Adjusting biaxial strain in the (001) plane to reach a specified in-plane stress in CdO (rock salt)

For CdO (rock salt), the biaxial strain in the (001) plane is varied until the in-plane stress comes to −2.6 GPa, within 0.4 GPa. The calculations use r2SCAN in the unnamed plane-wave code. Calculations are limited to -1.6, -0.8, +0.8 and +1.6 %.

Run 1, at −0.8 %: −1.9 GPa. Because more stretching needs more tensile stress, a value that is too high calls for a move toward −1.6 %. That run gives −4.0 GPa. −1.6 % and −0.8 % are adjacent and their results straddle −2.6 GPa. Neither is close enough. −0.8 % gives the smaller deviation, with −1.9 GPa. On a straight line, −2.6 GPa would be reached at about −1.07 %.